# Which strain along [0001] under uniaxial stress yields the wanted volume per atom for Zr3P2S3 (P-62m)

Runs with PBEsol in VASP search for the strain along [0001] under uniaxial stress that brings the volume per atom of Zr3P2S3 (P-62m) to 19.12 Å³, within 0.01 Å³. At -1.5, -1, -0.5 and 0 % a run is possible, and at no other setting.

A first calculation at 0 % returns 19.19 Å³. The value so far is too high. Since stretching a crystal usually gives it more volume, the next setting is −0.5 %. It gives 19.12 Å³. Close enough to 19.12 Å³. The search stops after two runs.